For Si5Sn3 (P-43m), the question is which share of Sn replaced by C brings the mean nearest-neighbour distance to 2.4797 Å within 0.0200 Å. Calculations with r2SCAN in VASP 6.6.1 were used to find out. The calculations were limited to the settings 0, 33.3, 66.7 and 100 %. Any answer therefore refers to one of these values rather than to a point in between.

Starting at 33.3 % gives a value of 2.2018 Å.
The result is too low, and a second point is needed to know which way to go. At 100 % the value is 1.9895 Å.
The change was in the wrong direction, so the next setting was 0 %, on the other side. The result is 2.4744 Å.
This is close enough to 2.4797 Å to meet the tolerance, and so the search ended.

For reference, every run is summarised in the following table in the order it was performed.

\begin{tabular}{lr}
\hline
share replaced (\%) & mean nearest-neighbour distance (Å) \\
\hline
33.3 & 2.2018 \\
100 & 1.9895 \\
0 & 2.4744 \\
\hline
\end{tabular}